The task is to find, among 14 films that contain arsenic, one with an electron affinity of 3.994 eV within 0.060 eV. The electron affinity is calculated with r2SCAN in GPAW, candidate by candidate.

Earlier calculations give the following band gap for the candidates:

```
candidate	crystal structure	film	band gap (eV)
InAs(001)	Pa-3	11.3 Å	0.607
GaIn2SbAs2(010)	Imm2	19.3 Å	0.657
MgSnAs2(110)	I-42d	6.5 Å	0.716
In3SbAs2(100)	I-4m2	6.6 Å	0.495
Al2CuAsSe2(100)	I-4m2	3.9 Å	1.210
GaB2As3(100)	Imm2	5.4 Å	0.240
NaBeAs(11-20)	P6_3/mmc	7.6 Å	2.064
AlAs(11-20)	wurtzite	10.0 Å	1.989
Ga3Sb2As(100)	I-4m2	4.2 Å	1.032
Al2GaSb2As(010)	Imm2	12.7 Å	0.761
TiRhAs(110)	half-Heusler	8.2 Å	0.211
Al2BAsP2(100)	Imm2	5.5 Å	0.467
BeSiAs2(110)	I-42d	15.1 Å	0.650
AlIn2AsP2(010)	Cm	10.3 Å	1.378
```

The choice is guided by earlier results for films that contain arsenic: there, a larger band gap mostly means a smaller electron affinity. Starting with BeSiAs2(110), we obtain an electron affinity of 4.751 eV. Too high. We move to a larger band gap and take Al2CuAsSe2(100) (1.210 eV), which gives 3.687 eV. A linear estimate from the last two results places the target near a band gap of 1.048 eV. The closest remaining candidate is Ga3Sb2As(100), at 1.032 eV, which gives 4.014 eV. This is the crystal that was looked for, and the search ends.